Our goal was a density of 6.119 g/cm³, within 0.007 g/cm³, for BaZrO3 (I4/mcm). The question was which biaxial strain in the (001) plane gave this, and we found out by calculation with rigid-ion Morse in LAMMPS. We restricted ourselves to -0.5, 0, +0.5 and +1 %, because no calculations could be carried out at any other setting.

As a starting point we chose 0 %. The result was 6.215 g/cm³.

We were too high at this stage. Since stretching a crystal usually lowers its density, we moved to +1 %, on the side that should correct this. That run gave 6.119 g/cm³. Since this was close enough to the target of 6.119 g/cm³, no further runs were needed.